The aim was to find the thickness of a film with (001) faces at which the electron affinity of MgO (rock salt) reached 1.35 eV within 0.02 eV. This was determined from HSE06@PBE calculations in GPAW 26.7.0. Before the properties were calculated, each structure had been relaxed at the r2SCAN level. The grid of settings comprised 4.2, 6.3, 8.4 and 10.5 Å only.

Starting at 10.5 Å, we obtained 1.30 eV. Since the result from the extreme setting used first was too low, all remaining candidates lay on one side of it. The run with 6.3 Å followed and yielded 1.44 eV. With the target between the values obtained at 6.3 Å and 10.5 Å, a run at the intermediate setting 8.4 Å was performed, yielding 1.35 eV. This was within the tolerance, and the search ended.